Can one of 12 sheets that contain selenium reach an electron affinity of 4.05 eV? A match within 0.05 eV counts. We test candidates one after another with PBE+D3, run in PySCF 2.15.1. The structures themselves were not relaxed here. That was done before, with PBE+D3(BJ). For each candidate, the band gap comes from earlier calculations. They are listed here.

| candidate | form | band gap (eV) |
|---|---|---|
| HgSnSe2 | 2 layers | 0.86 |
| GeSn2Se6 | single layer | 0.38 |
| Sb4Te3Se3 | 2 layers | 0.28 |
| InSe | turned 180°, Se over a hollow | 0.99 |
| Ga2TeSe | 2 layers | 1.00 |
| GaInSeS | 2 layers | 1.14 |
| Sb4Se3S3 | 2 layers | 0.91 |
| BiSbTeSe2 | parallel, Se over Te | 0.58 |
| Bi2Se3 | 2 layers | 0.52 |
| SnSe2 | single layer | 0.76 |
| Sb2Te2Se | single layer | 0.71 |
| GaSe | 3 layers | 1.21 |

A rule of thumb guides the next pick. In earlier results for sheets that contain selenium, those with a larger band gap mostly have a smaller electron affinity. We start with Sb4Se3S3. The result is 4.22 eV. The result is above the target. We turn to a crystal with a larger band gap: InSe, at 0.99 eV. Its result is 4.68 eV. The result for InSe moved away from the target, against the rule of thumb. So the band gap is not all that counts. The search goes on. To bring the value down, we need a larger band gap. GaSe has 1.21 eV and gives 4.03 eV. That matches the target of 4.05 eV. The search ends here, after three runs.